Which of these 12 crystals that contain indium has an elastic constant C33 of 159.5 GPa, within 10.0 GPa? We find out by calculating one candidate after another with SevenNet-l3i5 in SevenNet 0.13.0. For every candidate, the formation energy is available from earlier calculations. They are listed below.

```
candidate,formation energy (eV/atom)
GaInAs2 (P-4m2),-0.2817
In2Ni (I4/mcm),-0.1632
Sc2GaInO6 (R3),-2.5747
Sc2GaInSe6 (P-3m1),-0.8777
Sc3In2N5 (I4/mmm),-1.0474
AlInSe3 (P6_3/mmc),-0.5508
Al5In2Sb7 (I-4m2),-0.1525
InAgAu2 (P-6m2),-0.0438
Lu3GaInN5 (R3m),-1.1029
In2CdSiO6 (R-3),-1.6844
AlGa2In2P5 (R3m),-0.3609
In5SbAs3P (R3m),-0.1906
```

Earlier results on crystals that contain indium link the two properties. Where the formation energy is higher, the elastic constant C33 is mostly lower, and this guides which candidate to try.

1. First candidate: In2CdSiO6. Its elastic constant C33 comes out at 223.4 GPa.
2. Too high. So next a crystal with a higher formation energy: Lu3GaInN5, whose formation energy is -1.1029 eV/atom. It gives 327.8 GPa.
3. The rule of thumb fails for Lu3GaInN5: its result moves away from the target. The formation energy is not the whole story, and we keep going. Since that is too high, we pick a crystal with a higher formation energy, namely InAgAu2 at -0.0438 eV/atom. It gives 164.3 GPa.

This is the crystal that was sought, with a value matching 159.5 GPa.